Task: find which of 12 crystals that contain silver has an effective electron mass of 0.705 mₑ, within 0.020 mₑ. The effective electron mass is calculated for one candidate at a time, with PBEsol in the unnamed plane-wave code.

The candidates and their minimum direct gap, as found in earlier calculations, are as follows.

```
candidate    structure  minimum direct gap (eV)
LiCdAgSiS4         I-4                    1.957
CdAg2SiS4        I-42m                    1.027
BaLiAgGeSe4        I-4                    0.605
Ag3PS4          Pmn2_1                    0.980
MgAg2SnS4        I-42m                    0.421
AgBiF4            Cmmm                    1.541
BeAgN           P2_1/c                    1.302
KNa2AgO2          I4mm                    2.274
ZnAg2SiS4       Pmn2_1                    1.326
Ag3PS4           I-42m                    1.172
NaCdAgSiS4         I-4                    1.757
Y2ScAg3O6         C2/m                    2.491
```

Earlier results for crystals that contain silver show that a larger minimum direct gap mostly goes with a larger effective electron mass. This guides the choice. The first run is on BeAgN. It gives 0.414 mₑ. Too low, so we look for a larger minimum direct gap. KNa2AgO2 has 2.274 eV. It gives 0.712 mₑ. The target was 0.705 mₑ. This crystal meets it, so the search stops.